### Finding the strain along [11-20] under uniaxial stress at which FeO (NiAs type) reaches a target Fermi velocity

At which strain along [11-20] under uniaxial stress does the Fermi velocity of FeO (NiAs type) come to 1.811 ×10⁵ m/s, within 0.005 ×10⁵ m/s? This is determined with LDA in VASP 6.6.1. Structural relaxation was carried out beforehand with PBE. Computations were restricted to 0, +1.5, +3 and +4.5 %.

The calculation at 0 % comes first and gives 1.771 ×10⁵ m/s. The value from the first run, made at an extreme setting, is below the target. The search therefore moves to the settings on one side, starting with +1.5 %, which gives 1.808 ×10⁵ m/s. The result matches the target of 1.811 ×10⁵ m/s within tolerance, and no further runs are needed.